**Matching a wanted Fermi velocity across crystals that contain hydrogen**

The task: find one of 9 crystals that contain hydrogen whose Fermi velocity is 3.557 ×10⁵ m/s, within 0.100 ×10⁵ m/s. We calculate candidates one by one with r2SCAN in VASP. The geometries are those relaxed with PBEsol, not with the method used for the values.

We already know the mean atomic mass for each candidate:

```
candidate,structure,mean atomic mass (u)
Ni2HN,P-4m2,33.1
Hf2HC,R-3m,92.5
Zr2HC,R-3m,48.9
TiH2,fluorite,16.6
TiMoH,Amm2,48.3
Ti2HC,R-3m,27.2
LuH2,fluorite,59.0
LaH2,fluorite,47.0
V2H,C2/m,34.3
```

The choice follows a trend from earlier results for crystals that contain hydrogen: a higher mean atomic mass mostly comes with a higher Fermi velocity.

We start with Hf2HC. The result is 4.467 ×10⁵ m/s. Above the target. Next comes LuH2, with a lower mean atomic mass of 59.0 u. It gives 7.746 ×10⁵ m/s. Against expectation, LuH2 takes us further from the target. Other factors besides the mean atomic mass matter. We keep searching. We need a lower value, so we move to a lower mean atomic mass. Ti2HC has 27.2 u and gives 3.483 ×10⁵ m/s. This is within the tolerance of the target, and the search stops after three runs.